For Si2GeO6 (C2), the transverse strain depends on strain along [010] under uniaxial stress. The aim is a value of -0.10 %, within 0.01 %. The calculations are done with PBE in Quantum ESPRESSO 7.5. The settings at which a calculation may be performed are restricted to -1, -0.5, +0.5 and +1 %.

At -0.5 %, the first run yields 0.06 %.

So far the result was too high. It is known that a crystal that is stretched in one direction usually shrinks across it. That pointed to +0.5 % as the next setting. The run gave -0.07 %.

The value moved toward the target. It did not reach it. A run at +1 %, further in the same direction, gives -0.14 %.

No setting meets the target of -0.10 %. The target lies between the results for +0.5 % and +1 %. These two settings are neighbours. Neither result is within the tolerance. The closest is +0.5 %, at -0.07 %. A straight line between the two results reaches -0.10 % at about +0.71 %.